Reaching a target density of states near the Fermi level for YFeCu (Imma) by adjusting the biaxial strain in the (001) plane

Here is our question. At which biaxial strain in the (001) plane does the density of states near the Fermi level of YFeCu (Imma) reach 1.22 states/eV per atom, within 0.01 states/eV per atom? We answer it with PBE calculations in SIESTA 5.4.2. Keep in mind that only a few settings are available. They are -2, -1, 0, +1 and +2 %.

Let us start with +2 %. The result is 1.35 states/eV per atom.

The first run sat at one end of the range of settings, and its result came out too high. That leaves settings on one side only. The next run, at +1 %, gives 1.32 states/eV per atom.

A straight line through the two latest points crosses the target at roughly -2.3 %. So we go to -2 %, the nearest setting. This gives 1.15 states/eV per atom.

Draw a straight line through the last two runs. It reaches the target at about -0.8 %. The nearest available setting is -1 %, which gives 1.22 states/eV per atom.

This value lies within the tolerance. The search ends after four runs.